Which of 11 crystals of space group Cm that contain nitrogen has a longitudinal speed of sound of 8.58 km/s, within 0.10 km/s? Candidates are run in turn with PBE in VASP. The mean atomic mass is already known for all candidates and is listed as follows.

```json
[
  {"candidate": "ScAl2GaN4", "mean atomic mass (u)": 28.1},
  {"candidate": "Al6AsPN4", "mean atomic mass (u)": 27.0},
  {"candidate": "Sc2AlGaN4", "mean atomic mass (u)": 30.3},
  {"candidate": "YScAlInN4", "mean atomic mass (u)": 41.5},
  {"candidate": "AlGa2P2N", "mean atomic mass (u)": 40.4},
  {"candidate": "Y2ScInN4", "mean atomic mass (u)": 49.2},
  {"candidate": "Sc2AlInN4", "mean atomic mass (u)": 36.0},
  {"candidate": "NaLiSi2Ge2N6", "mean atomic mass (u)": 26.3},
  {"candidate": "YAlIn2N4", "mean atomic mass (u)": 50.2},
  {"candidate": "NaSiGeN3", "mean atomic mass (u)": 27.6},
  {"candidate": "In3AsPN", "mean atomic mass (u)": 77.4}
]
```

Guiding rule, from earlier results for crystals of space group Cm that contain nitrogen: the mean atomic mass and the longitudinal speed of sound mostly move in opposite directions, so a higher mean atomic mass points to a lower longitudinal speed of sound.

The search begins with Y2ScInN4, for which the result is 6.91 km/s. The value falls short of the target. Next is Sc2AlGaN4, which has a lower mean atomic mass (30.3 u). Result: 8.65 km/s. The value agrees with 8.58 km/s within tolerance, which identifies this crystal as the one being searched for.